Here the question is which of 12 crystals that contain phosphorus reaches a density of 5.275 g/cm³ within 0.100 g/cm³, answered by calculating one candidate at a time with PET-OMAD-S in UPET. The table that follows gives the mean atomic mass of each candidate, known in advance.

| candidate | structure | mean atomic mass (u) |
|---|---|---|
| Zn2Si2AsP3 | C2 | 44.3 |
| LiYAuP2 | Pmmm | 71.0 |
| Be2Pb2As3P | R3m | 86.0 |
| FeP2 | Pnnm | 39.3 |
| CdSnAsP | I2_12_12_1 | 84.3 |
| Al4BiSbP2 | Pmm2 | 62.6 |
| YGaSbP | Pmm2 | 77.8 |
| B2PN | Pmc2_1 | 16.7 |
| Na2Mg3P2S | P4/mmm | 26.6 |
| NbP | WC type | 61.9 |
| AlGa2In3AsP5 | P1 | 61.7 |
| Al3GaSb3P | Amm2 | 68.4 |

Since, for crystals that contain phosphorus, a higher mean atomic mass has mostly been found together with a higher density, this trend served as a guide for the choice.

To begin, Na2Mg3P2S is taken, giving a density of 2.349 g/cm³.

Below target. Next is Al3GaSb3P, chosen for its higher mean atomic mass (68.4 u), with the result 4.255 g/cm³.

Since the value is below the target, the next choice is CdSnAsP, whose mean atomic mass is higher at 84.3 u. The result is 5.289 g/cm³.

Hence this crystal is the one being looked for, and no further candidates need to be examined.